# Crystals of four elements screened for a given elastic constant C12

Among 10 crystals of four elements, one with an elastic constant C12 of 43.6 GPa, within 1.0 GPa, was sought. Each candidate was calculated in turn with PBEsol+U in the unnamed plane-wave code. The candidates, with their mean nearest-neighbour distance from earlier calculations, were as follows.

| candidate | mean nearest-neighbour distance (Å) |
|---|---|
| Ba2ZrSnO6 (P4/mmm) | 2.237 |
| Mg3Zn2CdSe6 (P31m) | 2.500 |
| Ba2ZrTiO6 (P4/mmm) | 2.172 |
| BaCaZr2O6 (Fm-3m) | 2.242 |
| Mg3Zn2CdO6 (P31m) | 1.992 |
| Sr2TiGeO6 (Fm-3m) | 2.067 |
| KLaSn2O6 (P4/mmm) | 2.183 |
| HfTiPb2O6 (P4mm) | 2.047 |
| Ba2ZrHfO6 (P4/mmm) | 2.254 |
| BaCaHf2O6 (Fm-3m) | 2.229 |

Earlier results for crystals of four elements showed that those with a larger mean nearest-neighbour distance mostly had a lower elastic constant C12. This guided the choice of candidates.

1. For HfTiPb2O6, the first candidate, the elastic constant C12 came out as 88.0 GPa.
2. Being too high, the result pointed to a larger mean nearest-neighbour distance. Mg3Zn2CdSe6 (2.500 Å) was calculated next and gave 43.6 GPa.

The crystal sought had been found, after two runs.